The target is a mean nearest-neighbour distance of 1.724 Å for HfSi2SnO8 (I-4m2), to within 0.001 Å. Runs with PBE in SIESTA 5.4.2 at different values of the shear strain between [100] and [001] are used to locate it. Only the settings 0, +1.5, +3 and +4.5 % were available for the runs.

The first run, at 0 %, gives 1.732 Å. With the first run at the extreme setting and its value too high, there is no room to move outward. The search proceeds with +1.5 % and obtains 1.730 Å. Going further in the same direction, to +4.5 %, gives 1.724 Å. The result is close enough to the target of 1.724 Å, and the search stops after three runs.